### Finding the biaxial strain in the (001) plane at which NiSb2 (Pnnm) reaches a chosen volume per atom

Using SIESTA with PBE, several runs were made to find the biaxial strain in the (001) plane at which NiSb2 (Pnnm) has a volume per atom of 22.380 Å³, allowing a difference of 0.050 Å³. Calculations can only be carried out at the following settings: -2.4, -1.2, 0, +1.2 and +2.4 %.

Starting at 0 %, the calculated value is 21.910 Å³.

The current result is too low. From physics it is known that stretching a crystal usually gives it more volume. Following this, the next run used +2.4 % and gave 22.346 Å³. Since this lies within the tolerance, no further runs are needed.